For NbW3Si8 (Cmmm), I look for the strain along [010] under uniaxial stress that brings the volume per atom to 13.69 Å³, with a tolerance of 0.01 Å³. Each run is a PBEsol calculation in VASP. I can only run the calculation at the following settings: -1, 0, +1 and +2 %.

I start with a run at 0 % and obtain 13.62 Å³. My result is too low at this point. Since stretching a crystal usually gives it more volume, the next setting should be +2 %. It gives 13.78 Å³. Fitting a straight line through the two latest runs, I estimate +0.9 %. At +1 %, the closest setting available, the value is 13.70 Å³. The result is close enough to the target, so I end the search after three runs.